# Searching crystals that contain lithium for a wanted longitudinal speed of sound

Out of 11 crystals that contain lithium, which one has a longitudinal speed of sound of 4.82 km/s (within 0.10 km/s)? To find out, we calculated the longitudinal speed of sound for the candidates one after the other, using PET-OMAD-S in UPET.

We start from the mean nearest-neighbour distances of the candidates, which were calculated before:

| candidate | structure | mean nearest-neighbour distance (Å) |
|---|---|---|
| LiO | P6_3/mmc | 1.784 |
| LiMoSe2 | R-3m | 2.585 |
| KLi2Sb | Heusler | 3.079 |
| SrLi2GeS4 | I-42m | 2.381 |
| LiLaGeP2 | Pmmm | 2.598 |
| Li2Cd5 | P4/mbm | 2.913 |
| LiW6Se8 | R-3 | 2.533 |
| LiNbO3 | Cmcm | 1.896 |
| LiTiAg2 | Heusler | 2.739 |
| Li3SbO4 | Pmn2_1 | 1.919 |
| LiInSn | half-Heusler | 2.892 |

For crystals that contain lithium, a larger mean nearest-neighbour distance usually goes along with a lower longitudinal speed of sound, based on earlier results. This helped us choose the next candidate.

1. The first candidate is LiTiAg2, and its longitudinal speed of sound comes out as 4.18 km/s.
2. This is too low, so next we tried a crystal with a smaller mean nearest-neighbour distance: LiW6Se8, whose mean nearest-neighbour distance is 2.533 Å. It gives 3.04 km/s.
3. This goes against the rule of thumb: LiW6Se8 takes us further from the target. Clearly the mean nearest-neighbour distance does not decide everything, so we continued. As the value lies below the target, the search continued with Li3SbO4, which has a smaller mean nearest-neighbour distance of 1.919 Å and gives 5.18 km/s.
4. The result is too high. SrLi2GeS4, with a mean nearest-neighbour distance of 2.381 Å, is a candidate with a larger mean nearest-neighbour distance, and it gives 4.81 km/s.

This matches 4.82 km/s within the tolerance, so the search is over.